### Finding the biaxial strain in the (0001) plane that gives Zn5Se4S (R3m) a prescribed volume per atom

The volume per atom of Zn5Se4S (R3m) is to be brought to 21.667 Å³, with a tolerance of 0.020 Å³, by varying the biaxial strain in the (0001) plane. All values are obtained from PBEsol calculations in Quantum ESPRESSO. The settings at which a calculation may be performed are restricted to -0.5, 0, +0.5 and +1 %.

First, the calculation is carried out at +0.5 %. The result is 21.808 Å³.

It is known that stretching a crystal usually gives it more volume. With the current value too high, the setting is therefore moved to −0.5 %, and 21.513 Å³ is obtained.

The linear estimate from the last two runs is about +0.02 %. Since 0 % is the nearest available setting, it is chosen, and it gives 21.660 Å³.

The target of 21.667 Å³ is thus met within the tolerance, and the search is complete after three runs.

All runs described above are listed below in the order in which they were carried out.

| strain (%) | volume per atom (Å³) |
|---|---|
| 0.5 | 21.808 |
| −0.5 | 21.513 |
| 0 | 21.660 |